The task is to find a crystal with a shear modulus of 63 GPa, within 3 GPa, among 12 crystals of space group R3. The shear modulus of each candidate is computed separately with SevenNet-l3i5 in SevenNet 0.13.0. Earlier calculations give the following values of mean nearest-neighbour distance for the candidates.

```
candidate   mean nearest-neighbour distance (Å)
Zn2WGeO6                                  1.936
AlGaIn2S6                                 2.462
Ru4Si3Ge                                  2.406
ScAl3O6                                   1.901
HfZn2GeO6                                 1.961
Ge3Sn3As8                                 2.561
ZrTiNi2O6                                 1.980
Y3Al4GaO12                                1.954
BaHfFe2O6                                 2.058
YScAlBiO6                                 2.050
Li2SbAsO6                                 1.929
MgZnSi2O6                                 1.832
```

Among crystals of space group R3, a larger mean nearest-neighbour distance mostly goes with a lower shear modulus, according to earlier results. The search uses this rule. We begin with HfZn2GeO6 and obtain 82 GPa. This result is too high. A crystal with a larger mean nearest-neighbour distance is tried next. That is YScAlBiO6, with a mean nearest-neighbour distance of 2.050 Å. It gives 59 GPa. The result is below target, so a smaller mean nearest-neighbour distance is called for. ZrTiNi2O6 has 1.980 Å and comes out at 61 GPa. The target is met by ZrTiNi2O6, which gives 61 GPa. This required three runs.